### Which of the crystals with the fluorite structure has the wanted volume per atom?

Consider 14 crystals with the fluorite structure. Using PET-OMAD-S in UPET, we calculate the volume per atom candidate by candidate until one reaches 8.839 Å³ within 0.800 Å³. The mean atomic mass is already known for every candidate and is listed in the table below.

```
candidate  mean atomic mass (u)
TiO2                      26.62
NiGe2                     67.98
SiO2                      20.03
TiH2                      16.63
NiCu2                     61.93
TiAl2                     33.94
SrCl2                     52.84
ZnF2                      34.46
SiGe2                     57.78
CoMo2                     83.61
LuI2                     142.92
FeSi2                     37.34
CaCl2                     36.99
CdH2                      38.14
```

Earlier results for crystals with the fluorite structure show that those with a higher mean atomic mass mostly have a larger volume per atom, and we use this to guide the choice among the candidates.

We start with SiO2, for which the calculation gives 7.829 Å³. We are below the target and therefore move to a higher mean atomic mass. For TiO2, at 26.62 u, we find 9.086 Å³. We have therefore found the crystal we were looking for, after two runs in total.